Finding a target elastic constant C33 among crystals of three elements

We search 11 crystals of three elements for one whose elastic constant C33 equals 285.88 GPa within 9.00 GPa. Each candidate in turn gets a calculation with PET-OMat-S in UPET.

We know the mean nearest-neighbour distance of each candidate from earlier calculations, and the table shows these values.

```
candidate         mean nearest-neighbour distance (Å)
Ba2MgS3 (P-3m1)                                2.9819
CoMoSi4 (R-3m)                                 2.3270
CuAu3Sn4 (P-3m1)                               2.7611
TiRuSi4 (R-3m)                                 2.4754
Mn2Cr2C (P4/mmm)                               2.0289
Al2CuIr (P4mm)                                 2.5438
ScIn5N6 (P31m)                                 2.1541
SiGe2Pb3 (P3m1)                                2.7548
Co2NCl (P3m1)                                  1.9370
TaAl2Cu (I4/mmm)                               2.7206
VCr5Co4 (P4/mmm)                               2.4765
```

The choice follows a trend from earlier results for crystals of three elements: those with a larger mean nearest-neighbour distance mostly have a lower elastic constant C33. Starting with Ba2MgS3, we find an elastic constant C33 of 87.27 GPa. The result lies below the target. We therefore turn to CoMoSi4, whose mean nearest-neighbour distance of 2.3270 Å is smaller, and obtain 322.67 GPa. From a straight line through the last two results, the target corresponds to a mean nearest-neighbour distance of about 2.4294 Å. Of the crystals left, TiRuSi4 (2.4754 Å) fits best and returns 287.31 GPa. This value meets the target of 285.88 GPa, so the search has found its crystal.